At which strain along [0001] under uniaxial stress does the volume per atom of AuPdSn2 (P-3m1) reach 22.15 Å³, within 0.01 Å³? PBE calculations in Quantum ESPRESSO answer this. Calculations are available only at -1.5, -0.75, 0, +0.75 and +1.5 %.

The first run, at 0 %, gives 22.10 Å³. The current result is too low, and stretching a crystal usually gives it more volume. The search therefore moves to +1.5 %. This gives 22.20 Å³. By linear estimate from the last two runs, the target lies near +0.75 %. The run at +0.75 %, the closest setting available, gives 22.15 Å³. This satisfies the tolerance. No more settings are tried.